The question here is at which pressure the minimum direct gap of YAlInN3 (Imm2) reaches 1.44 eV, within 0.02 eV. Calculations with LDA in FLEUR MaX-R8.1 are used to answer it. All structures were first relaxed with r2SCAN and then used as they were. Calculations are available only at the following settings: 0, 4, 8 and 16 GPa.

Starting at 0 GPa, the result is 1.32 eV.

The opening run was placed at the edge of the range of settings. Its result fell short of the target, which leaves only the settings on one side to explore. Moving to 4 GPa gives 1.44 eV.

With that, the target is met within the tolerance, and the search ends.